Wanted is the pressure at which the density of NiRuSi4 (R-3m) comes to 5.479 g/cm³, give or take 0.010 g/cm³. The answer comes from calculations with PBEsol in VASP. The available settings are limited to 0, 2, 4 and 8 GPa.

A first calculation at 0 GPa yields 5.416 g/cm³. So far the value is too low. It is known that pressure raises the density. This points to 4 GPa as the next setting. The result is 5.542 g/cm³. Joined by a straight line, the last two runs reach the target at about 2.0 GPa. So the next run is at 2 GPa, the nearest setting available. It gives 5.481 g/cm³. This is within the tolerance. The search ends.